At which biaxial strain in the (001) plane does the strain normal to the plane of NaCl (rock salt) come to 0.827 %, within 0.100 %? Calculations with PBE in SIESTA are used to answer this. The available settings were limited to -2.4, -1.2, +1.2 and +2.4 %.

With the setting at -1.2 %, the first result is 0.550 %.

So far the result is too low, and because a crystal that is stretched in a plane usually gets thinner across it, the search moves to -2.4 %. There the calculation gives 1.161 %.

Since the target of 0.827 % falls between the results for -2.4 % and -1.2 %, and no setting lies between these two, no run can meet the tolerance. Setting -1.2 % gives the closest value, 0.550 %. Interpolating linearly, the target would be reached at about -1.7 %.